Which of the crystals of space group Pmmn has the wanted formation energy

This entry searches 11 crystals of space group Pmmn for a formation energy of −1.59 eV/atom, within 0.08 eV/atom. Each candidate is calculated in turn with LDA in CP2K. The mean nearest-neighbour distances of the candidates come from earlier calculations. They are as follows.

```
candidate  mean nearest-neighbour distance (Å)
Ca2Mg2OF6                                 2.08
CrSBr                                     2.38
KAgBr2                                    2.85
TiNiSi2                                   2.34
TiIN                                      2.25
CuTe                                      2.58
TiBrO                                     2.17
MgZnO2                                    2.10
NiSi                                      2.30
CoNiSi4                                   2.27
Zr2CN                                     2.27
```

Earlier results for crystals of space group Pmmn show that a larger mean nearest-neighbour distance mostly goes with a higher formation energy. This guides the choice of candidates. The first run is for TiBrO. Its formation energy is −2.54 eV/atom. Too low. CrSBr is chosen next for its larger mean nearest-neighbour distance of 2.38 Å. The result is −0.97 eV/atom. Linear estimate from the last two results: mean nearest-neighbour distance of about 2.30 Å. Nearest remaining candidate: NiSi, at 2.30 Å. Result: −0.48 eV/atom. The run for NiSi went the wrong way. The mean nearest-neighbour distance evidently does not settle the outcome by itself. Because the result lies above the target, the choice falls on a crystal with a smaller mean nearest-neighbour distance, namely TiIN (2.25 Å). The calculated value is −1.63 eV/atom. TiIN meets the target with −1.63 eV/atom.